This section follows a search for the biaxial strain in the (0001) plane that brings the in-plane stress of Se (P3_221) to 0.128 GPa, with a tolerance of 0.030 GPa, based on PBE+D3(BJ) runs in VASP 6.6.1. Runs are available at -1, -0.5, +0.5 and +1 % and at no other settings, which means the setting in question can only be one of these.

Starting at +1 %, the calculation gives 0.287 GPa. It is known that more stretching needs more tensile stress. With the current value too high, this pointed the search toward -0.5 %, and the run there gave -0.146 GPa.

Drawing a straight line through the two most recent points puts the target at roughly +0.45 %, and the run at +0.5 %, the nearest available setting, yields 0.149 GPa. This lies within the tolerance, so the search ends here after three runs.